Finding the biaxial strain in the (001) plane at which CoNi3Pt2Si6 (P4mm) reaches the wanted volume per atom

My goal was a volume per atom of 12.347 Å³ for CoNi3Pt2Si6 (P4mm), within 0.020 Å³, by adjusting the biaxial strain in the (001) plane. I did the calculations in VASP at the PBEsol level. I can't choose the setting freely. The runs can be done at -1, -0.5, 0, +0.5 and +1 % and at no other values.

Starting at 0 %, I got a value of 12.398 Å³. The value so far was too high. Since stretching a crystal usually gives it more volume, I knew which side to go to, and the next run at −1 % gave 12.243 Å³. A linear estimate from the two latest runs gives about −0.33 %. The nearest available setting is −0.5 %, and there the result was 12.318 Å³. I ended without a setting that works. −0.5 % and 0 % are adjacent settings whose results bracket 12.347 Å³, yet both miss the tolerance. −0.5 % comes closest at 12.318 Å³, and interpolating linearly puts the target near −0.32 %.